The task is to find, among 13 crystals of space group P3m1, a crystal whose mean nearest-neighbour distance is 1.998 Å within 0.030 Å. Calculations with MACE-MPA-0 in MACE treat one candidate after another.

Each candidate's mean atomic mass is already available, as listed here.

| candidate | mean atomic mass (u) |
|---|---|
| Li3Ag3SbAs | 67.6 |
| TiTa2NbN4 | 69.8 |
| Mg3Zn5O8 | 33.0 |
| Ta2CuAgS4 | 82.7 |
| CaZn5CdPt5 | 121.2 |
| InNiAuSn | 122.3 |
| LaYTe3 | 122.1 |
| Al2CoCu | 44.1 |
| ZrTaC | 94.7 |
| Ni2Ru5Si2Ge2 | 74.9 |
| SiC2 | 17.4 |
| NbSi4Ge2C3 | 38.7 |
| Zr3Ti3C4 | 46.5 |

Earlier results for crystals of space group P3m1 show that those with a higher mean atomic mass mostly have a larger mean nearest-neighbour distance. This guides the choice among the candidates.

We begin with TiTa2NbN4. Its mean nearest-neighbour distance comes out as 2.177 Å. To lower the result, we choose Zr3Ti3C4, whose mean atomic mass of 46.5 u is lower. The calculation gives 2.186 Å. Contrary to the expectation from its mean atomic mass, Zr3Ti3C4 is further from the target. We continue with this in mind. To lower the result, we choose Mg3Zn5O8, whose mean atomic mass of 33.0 u is lower. The calculation gives 1.996 Å. This crystal is therefore the one sought, and the search ends after three runs.